# Setting share of S replaced by Te to reach a chosen mean nearest-neighbour distance in Mo2SeS3 (single layer)

The aim is to find the share of S replaced by Te at which Mo2SeS3 (single layer) attains a mean nearest-neighbour distance of 2.5027 Å (tolerance 0.0200 Å). Calculations with PET-OMat-S in UPET are used to answer this. Only the settings 0, 16.7, 66.7, 83.3 and 100 % are accessible to the calculations.

The search begins at 16.7 %, which gives 2.4562 Å. Since the value is too low and the direction is not yet known, 83.3 % is tried next. The result is 2.5763 Å. The straight line through the previous two results meets the target at about 42 %. Taking the nearest available setting, 66.7 %, the value obtained is 2.5388 Å. Between 16.7 % and 66.7 %, two neighbouring settings, the result passes through the target of 2.5027 Å. Neither setting, however, gives a value within the tolerance, so the search finds no match. The nearest value is 2.5388 Å, obtained with 66.7 %. Interpolating linearly gives an estimate of about 45 % for the target.

The table below lists all runs described above, in the order in which they were carried out.

| share replaced (%) | mean nearest-neighbour distance (Å) |
|---|---|
| 16.7 | 2.4562 |
| 83.3 | 2.5763 |
| 66.7 | 2.5388 |